# Pressure required for a given Fermi velocity of FeCoAgPb (F-43m)

This section determines, by PBE calculations in GPAW 26.7.0, the pressure that brings the Fermi velocity of FeCoAgPb (F-43m) to 3.443 ×10⁵ m/s within 0.070 ×10⁵ m/s. Runs can be performed at 0, 3, 6 and 12 GPa, and at no other setting.

A first calculation at 6 GPa returns 3.656 ×10⁵ m/s. Result above target, direction unknown. Second run at 3 GPa: 3.296 ×10⁵ m/s. No available setting meets the tolerance. The target 3.443 ×10⁵ m/s lies between the results for 3 GPa and 6 GPa, which are neighbouring settings, but neither result is close enough. The closer of the two is 3 GPa, with 3.296 ×10⁵ m/s. Linear interpolation between the two results reaches the target at about 4.2 GPa.